Runs with PET-OMat-S in UPET 0.3.1 are used to locate the biaxial strain in the (001) plane at which the density of SiGeO4 (P2_1) equals 2.979 g/cm³, within 0.004 g/cm³. Available settings for the runs: -1.5, -1, -0.5 and 0 %. No other values can be run.

First run at 0 %: 2.950 g/cm³.

Value too low at this point. Because stretching a crystal usually lowers its density, the correction points toward −1 %. Run at −1 %: 3.008 g/cm³.

The last two runs, joined by a straight line, put the target near −0.50 %. At −0.5 %, the nearest setting, the result is 2.980 g/cm³.

The target was 2.979 g/cm³, and this result is within tolerance. Done.